The aim of this series is to determine at which pressure the volume per atom of Cu (fcc) reaches 10.91 Å³, within 0.02 Å³. Calculations with PET-OMAD-S in UPET 0.3.1 are used to answer this. Only the settings 0, 1.5, 3 and 6 GPa are open to calculation in the present work.

The initial run was made at 0 GPa and produced 11.32 Å³. Because pressure lowers the volume per atom, a value that is too high indicates which side of the range to pursue. The run at 1.5 GPa was chosen on that basis and yields 11.21 Å³. A linear estimate from the last two results places the target at about 5.6 GPa. The run was made at 6 GPa, the closest setting available, and yielded 10.91 Å³. The tolerance is met, and the search is accordingly closed.